# Screening of crystals of space group C2/m for a chosen minimum direct gap

I searched 9 crystals of space group C2/m for a minimum direct gap of 3.53 eV within 0.08 eV. The minimum direct gap of each candidate was computed individually with PBEsol in ABINIT 10.8.3. Earlier calculations give the formation energy for every candidate, as shown below.

```
candidate   formation energy (eV/atom)
LiNbO3                          -2.588
TiZnO3                          -2.381
HfO2                            -3.546
Ga2Si2O7                        -2.390
Sc2GaInN4                       -1.012
Al2Ga2SnO8                      -2.317
Zr2HfTiO8                       -3.383
Sc4GaN5                         -1.697
AlGaO3                          -2.522
```

The choice was guided by earlier results for crystals of space group C2/m, in which a higher formation energy mostly came with a smaller minimum direct gap. A first calculation for LiNbO3 gave 3.73 eV. To bring the value down, I chose AlGaO3, whose formation energy is higher at -2.522 eV/atom. Its result was 3.50 eV. Its value matches the target of 3.53 eV within the tolerance, so this is the crystal I was looking for.